For MgCdC2O6 (R-3), we search for the shear strain between [1-100] and [0001] that brings the mean nearest-neighbour distance to 1.4761 Å, within 0.0007 Å. Each run uses MACE-MPA-0 in MACE. The available runs use 0, +1.8, +3.6 and +5.4 %, and nothing lies in between.

The first run, at 0 %, gives 1.4844 Å. The search starts at the end of the available range, but the value there is too high. As a result, every remaining candidate lies on one side, and +3.6 % comes next. It yields 1.4775 Å. Still not far enough, so the search moves further to +5.4 %, which gives 1.4742 Å. Between +3.6 % and +5.4 %, which sit next to each other among the settings, the result crosses 1.4761 Å. Neither value lies within the tolerance, so the search ends without a match. +3.6 % gives the nearest result, 1.4775 Å. Interpolating linearly, the target falls at about +4.4 %.